Pt3Sn (Cu3Au type): Fermi velocity controlled by pressure

The aim was to find the pressure for which the Fermi velocity of Pt3Sn (Cu3Au type) equals 3.118 ×10⁵ m/s within 0.006 ×10⁵ m/s. All runs used PBEsol in the unnamed plane-wave code. Calculations are available only at the following settings: 0, 2, 4 and 8 GPa.

The first setting, 8 GPa, gives a value of 3.232 ×10⁵ m/s.

A value above the target at the limiting setting restricted the search to the settings on the opposite side. Accordingly, 4 GPa was chosen for the second run, and it gave 3.176 ×10⁵ m/s.

From a linear estimate based on the last two runs, the target should be reached near -0.1 GPa. The run at 0 GPa, the nearest available setting, gives 3.118 ×10⁵ m/s.

The result is within the tolerance, so no further runs were required.